The task in this entry is to find the strain along [010] under uniaxial stress at which the minimum direct gap of SiGe (Pnma) comes to 1.463 eV, with a tolerance of 0.020 eV. I use PBE0 in PySCF. The structures used here had been relaxed beforehand with PBE, not with the method of the calculations themselves. Calculations can be done at 0, +1, +2 and +3 % and at no other settings.

The run at 0 % comes first and gives 1.541 eV.

The first run used a setting at one end of the available range, and its result was too high. Only the settings on one side of it are left, so I run +1 % next. It gives 1.455 eV.

This is within the tolerance, so I stop here.

If I interpolate between the runs, exactly 1.463 eV falls at roughly +0.91 %.